Question: at which biaxial strain in the (111) plane does the maximum zone-centre phonon frequency without LO shift of Mg3ZnTe4 (P-43m) reach 267 cm⁻¹, within 1 cm⁻¹? The answer is obtained from PBEsol calculations in the unnamed code. Calculations are available only at 0, +1.5, +3 and +4.5 %.

The first run, at 0 %, gives 272 cm⁻¹. The value from the first run, taken at the outermost setting, was too high. This left one side of the range open, and +1.5 % was tried next, with the result 266 cm⁻¹. This is within the tolerance of the target, and the search ends. An interpolated estimate of the setting for exactly 267 cm⁻¹ is +1.25 %.